At what pressure does the mean nearest-neighbour distance of SiGeSn2O8 (Cmmm) reach 1.8541 Å, to within 0.0009 Å? Calculations with rigid-ion Morse in LAMMPS answer the question. The choice is limited, as the calculations can be carried out only at 0, 2, 4 and 8 GPa.

The first run, at 0 GPa, gives 1.8721 Å. Because pressure usually brings the atoms closer together, a value that is too high points towards 4 GPa. Running that setting yields 1.8631 Å. A straight line through the last two runs reaches the target at about 8.0 GPa. The nearest available setting is 8 GPa, which gives 1.8546 Å. That lies within the tolerance, and no further runs are needed.